This entry determines the strain along [0001] under uniaxial stress at which the mean nearest-neighbour distance of TaNbGaCo3 (P-6m2) reaches 2.496 Å, within 0.001 Å, using PET-OMat-S calculations in UPET. Runs exist for -2.4, -1.6, -0.8 and 0 % only.

The search begins at -2.4 %, with a result of 2.477 Å. The value so far is too low. Since stretching a crystal usually moves its atoms apart, the next setting is -1.6 %, on the side this points to. It gives 2.483 Å.

A straight line through the last two runs reaches the target at about +0.13 %. The nearest available setting is 0 %, which gives 2.496 Å. That result meets the target of 2.496 Å within the tolerance, so no further runs are needed.